### Films with (110) faces: locating a crystal with a prescribed surface energy

Among 14 films with (110) faces, the aim was to find one with a surface energy of 0.427 J/m² within 0.050 J/m². The surface energy was calculated for one candidate at a time with SevenNet-0+D3(BJ) in SevenNet 0.13.0. For each candidate, the mean nearest-neighbour distance was already available from earlier calculations and is listed here.

| candidate | crystal structure | film | mean nearest-neighbour distance (Å) |
|---|---|---|---|
| MgSnP2(110) | I-42d | 8.4 Å | 2.486 |
| RbI(110) | CsCl type | 12.3 Å | 3.777 |
| ZrNF(110) | half-Heusler | 5.5 Å | 2.184 |
| Ba3ZnN2O(110) | P4/mmm | 11.5 Å | 2.269 |
| BeO(110) | P4_2/mnm | 11.4 Å | 1.546 |
| CdSe(110) | zinc blende | 6.4 Å | 2.617 |
| TiO2(110) | P4_2/mnm | 9.7 Å | 1.895 |
| GaAlN2(110) | P4/mmm | 6.2 Å | 2.031 |
| SiO2(110) | C222_1 | 4.3 Å | 1.633 |
| InP(110) | zinc blende | 6.3 Å | 2.534 |
| SiGeO4(110) | C222_1 | 10.0 Å | 1.663 |
| Y2Si2O7(110) | C2/m | 10.8 Å | 1.744 |
| Cs3I2Br(110) | P4/mmm | 9.4 Å | 3.817 |
| LaOF(110) | half-Heusler | 6.1 Å | 2.402 |

Earlier results for films with (110) faces had shown a tendency for those with a larger mean nearest-neighbour distance to have a lower surface energy, and the search made use of this.

1. The search began with LaOF(110), which gave 0.964 J/m².
2. Since the value exceeded the target, the next candidate had a larger mean nearest-neighbour distance. This was CdSe(110) (2.617 Å), which gave 0.470 J/m².

With this result, the crystal that was looked for had been found.